The question was at which biaxial strain in its plane ZrHfSeS3O2 (single layer) would have a minimum direct gap of 1.420 eV, to within 0.020 eV. Calculations with PBE in GPAW were used to answer it. The only settings at which runs could be carried out were -2, -1, 0, +1 and +2 %.

A first run was made at +1 %. It gave 1.525 eV.

The value was above the target. Since one run could not show the direction, a second run was made at 0 %, which gave 1.411 eV.

This was within the tolerance of the target, so the search ended.

By interpolating between the runs, I estimated that exactly 1.420 eV would be reached at about +0.08 %.